Out of 15 crystals of space group P1, the goal is one with a density of 11.62 g/cm³, within 0.40 g/cm³. Candidates are calculated one after another with PBE in VASP 6.6.1. Here are the candidates with their mean atomic mass, which is known beforehand.

| candidate | mean atomic mass (u) |
|---|---|
| HfO2 | 70.16 |
| HfTiTaMo | 125.81 |
| KPrBr4 | 83.27 |
| GaAl3As4 | 56.29 |
| Ta9Al | 165.55 |
| Sb | 121.76 |
| Zn3Se2S | 64.36 |
| Nb2BeCuAg12 | 97.05 |
| TiSi16 | 29.25 |
| NaLaMnMoO6 | 40.88 |
| SiN2 | 18.70 |
| ZrS | 61.64 |
| ZnBe2SO3 | 23.35 |
| Zr3Al2Si2 | 54.83 |
| LiBe2 | 8.32 |

Among crystals of space group P1, a higher mean atomic mass has mostly gone together with a higher density in earlier results, and we can use that to pick candidates. The first candidate is TiSi16, and its density comes out at 2.58 g/cm³. The result is below the target, so I moved to a crystal with a higher mean atomic mass, namely HfTiTaMo (125.81 u). That gives 11.61 g/cm³. So this crystal is the one, found after two runs.